Which of 8 crystals of space group P-6 that contain phosphorus has a formation energy of -0.22 eV/atom, within 0.01 eV/atom? We calculated the formation energy with PBE in the unnamed code, one candidate at a time.

Earlier calculations give the volume per atom of every candidate. These values are listed below.

```
candidate	volume per atom (Å³)
Mn3Cu3SbP2	13.964
Mn3Ni3BiP2	13.513
Mn3Ni3AsP2	11.925
Mn3Co3SbAsP	13.190
Mn3Ni3GeP2	11.953
GaNi6SnP	12.646
Mn3Ni3SbP2	12.739
Mn3Pt3SbP2	15.956
```

The choice of candidates followed a trend from earlier results for crystals of space group P-6 that contain phosphorus. In these, the volume per atom and the formation energy mostly rise together.

The first candidate is Mn3Ni3GeP2. Its formation energy is -0.47 eV/atom. The result falls short of the target. Mn3Cu3SbP2, with its larger volume per atom of 13.964 Å³, gives -0.04 eV/atom. A straight line through the last two results points to a volume per atom near 13.122 Å³. The nearest candidate left is Mn3Co3SbAsP (13.190 Å³), and it gives -0.26 eV/atom. A straight line through the last two results puts the target at a volume per atom of about 13.331 Å³. Of the remaining candidates, Mn3Ni3BiP2 comes nearest (13.513 Å³). It gives -0.23 eV/atom. It is therefore the crystal we were looking for. The search took four runs.